# Finding a crystal with a chosen formation energy among crystals that contain sulfur

The aim is to find which of 8 crystals that contain sulfur has a formation energy of −0.3659 eV/atom, to within 0.0300 eV/atom. The formation energy is calculated with mBEEF in VASP 6.6.1, one candidate at a time. The mean atomic mass of each candidate is already known and is listed below.

```
candidate    structure  mean atomic mass (u)
BaNa2SiS4        I-42m                    42
ZnAlPS             R3m                    39
CdZnS2           I-42d                    60
Sn4Se5S3            Cm                    80
MgCu2SiS4        I-42m                    38
ZnBeS2           I-42d                    35
ZnAlSbS            R3m                    62
GaAg2BSe2S2         C2                    65
```

In earlier results for crystals that contain sulfur, a higher formation energy was mostly found where the mean atomic mass was higher. This relation, limited to crystals that contain sulfur, is used to select candidates. Beginning with CdZnS2, the result is −0.8168 eV/atom. Too low, so the search moves to a higher mean atomic mass. Sn4Se5S3, at 80 u, yields −0.3517 eV/atom. This is the crystal sought, as its value is close enough to −0.3659 eV/atom.